To identify which of 9 crystals that contain chlorine has a band gap of 3.0 eV within 0.2 eV, we compute the band gap of individual candidates sequentially with r2SCAN in the unnamed plane-wave code.

Earlier calculations provide the shortest interatomic distance for every candidate, as summarised in the following table.

| candidate | structure | shortest distance (Å) |
|---|---|---|
| CsCl | CsCl type | 3.586 |
| NaCl | zinc blende | 2.675 |
| KCl | rock salt | 3.146 |
| RbCl | rock salt | 3.307 |
| Cs2NaScCl6 | Fm-3m | 2.494 |
| LiCl | rock salt | 2.556 |
| AgCl | CsCl type | 2.940 |
| CuCl | zinc blende | 2.320 |
| ScCl3 | ReO3 type | 2.482 |

For crystals that contain chlorine, prior data suggest that the shortest interatomic distance and the band gap rise together: a larger shortest interatomic distance mostly coincides with a larger band gap. This relation is used to guide the search.

Calculation of the band gap of LiCl, the first candidate, gives 7.3 eV. This result is too high, so a crystal with a smaller shortest interatomic distance is chosen next: CuCl, with a shortest interatomic distance of 2.320 Å. It gives 1.0 eV. Drawing a straight line through the last two points, the target corresponds to a shortest interatomic distance near 2.395 Å. Of those left, ScCl3 is closest at 2.482 Å, and its result is 3.0 eV. This crystal is therefore the one sought, and the search ends after three runs.